## Biaxial strain in the (10-10) plane needed for a given minimum direct gap in CaCdF4 (R-3m)

At what biaxial strain in the (10-10) plane does the minimum direct gap of CaCdF4 (R-3m) come to 6.44 eV, within a tolerance of 0.01 eV? Calculations with HSE06@PBE in GPAW 26.7.0 are used to find out. All structures were first relaxed with PBE, and the properties were then calculated on those geometries. Calculations for this entry are available only at 0, +0.75, +1.5 and +2.25 %.

The opening run is made at +0.75 % and comes out at 6.55 eV. The value lies above the target. With only one point it is unclear in which direction to move, so the next run is at 0 %. It gives 6.60 eV.

Taking a straight line through the previous two runs, the target falls at about +2.40 %, and the closest setting that can be used, +2.25 %, produces 6.44 eV. The result lies within the allowed deviation from the target, so the search ends after three runs.